## Finding the biaxial strain in the (010) plane that gives ScTi3C4 (Cmmm) a set strain normal to the plane

We sought the biaxial strain in the (010) plane at which the strain normal to the plane of ScTi3C4 (Cmmm) reached -0.757 % to within 0.100 %, using PBE calculations in SIESTA 5.4.2. Runs were possible only at -3, -1.5, +1.5 and +3 %.

A first run at +3 % gave -1.377 %. The value was too low. Since a crystal that is stretched in a plane usually gets thinner across it, the next run used -1.5 %, which gave 0.724 %.

From a straight line through the last two points, the target lay at about +1.7 %. The run at +1.5 %, the nearest setting, gave -0.702 %. It was within the tolerance, so the search stopped there.